We want to find the biaxial strain in the (010) plane at which Si7Ge4Sn3 (Cm) has a mean nearest-neighbour distance of 2.5061 Å, give or take 0.0020 Å. The runs use optB88-vdW in CP2K. The set of settings that can be run is fixed to 0, +1.2, +2.4 and +3.6 %.

Our first setting is 0 %, which gives 2.4559 Å. We know that stretching a crystal usually moves its atoms apart. With the current value too low, the workflow steps to +2.4 % and obtains 2.4893 Å. From the last two runs, a linear estimate lands at about +3.6 %. The closest setting we have is +3.6 %. There the value is 2.5048 Å. That is close enough to 2.5061 Å, and the search ends after three runs.

Here is the full list of runs described above, from first to last.

| strain (%) | mean nearest-neighbour distance (Å) |
|---|---|
| 0 | 2.4559 |
| 2.4 | 2.4893 |
| 3.6 | 2.5048 |